**Dependence of the volume per atom of CsRbMg2Cl6 (P-6m2) on biaxial strain in the (0001) plane**

At what biaxial strain in the (0001) plane does the volume per atom of CsRbMg2Cl6 (P-6m2) come to 28.43 Å³, within 0.08 Å³? Calculations with PBE in ABINIT answer this. The computed data cover only the settings -3, -2, -1 and 0 %.

Run one, at 0 %, gives 29.48 Å³. It is known that stretching a crystal usually gives it more volume. As the value obtained so far is too high, −1 % is chosen next and yields 28.96 Å³. A straight line through the last two runs reaches the target at about −2.0 %, and the nearest available setting, −2 %, gives 28.42 Å³. This is within the tolerance of the target, and the search ends.